**Volume per atom among crystals that contain cobalt**

Using PBE in VASP, we calculate the volume per atom of 11 crystals that contain cobalt one by one until we find a volume per atom of 10.57 Å³ within 0.60 Å³.

Below is the mean atomic mass of each candidate, known before the search starts.

| candidate | structure | mean atomic mass (u) |
|---|---|---|
| Li2CoRhO4 | C2/m | 30.0 |
| YCo3B2 | P6/mmm | 47.9 |
| TaCo6Mo | P-6m2 | 78.8 |
| Zr4CoPt3Si4 | Pm | 93.5 |
| Sr3Fe2CoO6 | P4/mmm | 44.1 |
| Na2GaCoO4 | P-3m1 | 29.8 |
| Co5Ni5B2 | F-43m | 50.8 |
| BaCo6Ni3As5 | P6_3/mmc | 69.4 |
| K4Co7Pb2 | R-3m | 75.6 |
| CaLa2Co2 | C2/c | 87.2 |
| Zr6Hf3V4Co | P6_3/mmc | 96.1 |

In earlier work on crystals that contain cobalt, crystals with a higher mean atomic mass mostly had a larger volume per atom. We rely on this trend, within crystals that contain cobalt, to pick the next candidate. We start with K4Co7Pb2 and obtain 25.86 Å³. That is too high, so the next candidate has a lower mean atomic mass: Na2GaCoO4, with 29.8 u. It gives 10.23 Å³. We have found the crystal we were looking for, after two runs.